## Target maximum zone-centre phonon frequency without LO shift within crystals of space group R3

Sought among 14 crystals of space group R3: a maximum zone-centre phonon frequency without LO shift of 572 cm⁻¹, within 6 cm⁻¹. Candidates are calculated one at a time with SevenNet-l3i5 in SevenNet 0.13.0.

The candidates with their known mean atomic mass:

```
candidate   mean atomic mass (u)
BaHfFe2O6                   52.4
MgZnSn2O6                   42.3
LaScTiAlO6                  35.5
Lu2ScAlO6                   51.8
MgZnGe2O6                   33.1
Na2Ta2S3O3                  55.2
LuScAlBiO6                  55.2
ScAl2GaO6                   26.5
GaIn5N6                     60.7
MgZnSi2O6                   24.2
Pt4Bi7Sb                   197.1
AlFe3O6                     29.1
CoNi2WO6                    45.6
NaLiBi2O6                   54.4
```

The search is guided by earlier results for crystals of space group R3: where the mean atomic mass is higher, the maximum zone-centre phonon frequency without LO shift is mostly lower. Starting with MgZnGe2O6: maximum zone-centre phonon frequency without LO shift 659 cm⁻¹. The result is too high, which points to a higher mean atomic mass. The next candidate is therefore GaIn5N6, with a mean atomic mass of 60.7 u, and it gives 568 cm⁻¹. This crystal is the one looked for, and the search ends here.